The aim is to find which of 10 crystals with the cubic perovskite structure has a band gap of 12.96 eV, within 0.40 eV. The band gap is calculated for one candidate at a time with GLLB-SC in GPAW 26.7.0. The calculations used crystal structures relaxed with PBE.

The following table gives the known mean atomic mass of every candidate.

```
candidate  mean atomic mass (u)
CsSnF3                    61.72
SrHfO3                    62.82
KNbO3                     36.00
CsHgF3                    78.10
CsCaF3                    46.00
PbZrO3                    69.28
GeSnO3                    47.87
KMgF3                     24.08
BaZrO3                    55.31
SnPbO3                    74.78
```

The choice was guided by earlier results for crystals with the cubic perovskite structure, in which a higher mean atomic mass mostly comes with a smaller band gap. Starting with SrHfO3, the calculated band gap is 6.79 eV. Because the result is too low, KMgF3 is calculated next, as its mean atomic mass of 24.08 u is lower. It gives 12.74 eV. This crystal is therefore the one that was looked for.